To find where the volume per atom of HfTi2Pb3O9 (P-3m1) comes to 12.78 Å³, within 0.03 Å³, we vary the biaxial strain in the (10-10) plane and calculate each setting with MACE-MPA-0 in MACE. Only the settings -3, -2, -1 and 0 % are available for calculation.

The first run, at 0 %, gives 13.29 Å³. So far the result is too high, and physics points the way: stretching a crystal usually gives it more volume. The search therefore tries -2 % and obtains 12.95 Å³. Drawing a straight line through the two latest points puts the target near -3.0 %. At -3 %, the nearest setting we can use, the value is 12.79 Å³. This one is within the tolerance, and the search finishes.